### Finding the share of B replaced by Ga that gives BN (P6_3/mmc) a chosen maximum gap near the Fermi level

For BN (P6_3/mmc), we search for the share of B replaced by Ga that gives a maximum gap near the Fermi level of 4.33 eV, within 0.10 eV, using r2SCAN+rVV10 as implemented in VASP. We compute this quantity only at 0, 3.12, 5.56 and 12.5 %.

A first calculation at 5.56 % gives 4.08 eV. This is too low, and a single run does not show which way to go, so we add a second run at 0 %, which gives 4.76 eV.

A straight line through the last two runs reaches the target at about 3.5 %. The nearest available setting, 3.12 %, gives 4.34 eV. The result meets the tolerance, and no further runs are needed.